# ZnS (zinc blende): choosing the pressure to reach a target density

For ZnS (zinc blende), we search for the pressure that brings the density to 4.58 g/cm³ within 0.02 g/cm³. Each run is a PBEsol calculation in Quantum ESPRESSO. We can run the calculation at 0, 2.5, 5, 7.5 and 10 GPa, and at no other setting.

A first run at 0 GPa yields 4.22 g/cm³. The result so far is too low, and pressure raises the density. On that basis the search continues with 5 GPa, which returns 4.46 g/cm³. Following a straight line through the last two runs leads to roughly 7.5 GPa. The closest available setting, 7.5 GPa, yields 4.57 g/cm³. Since this is within the tolerance, we stop here.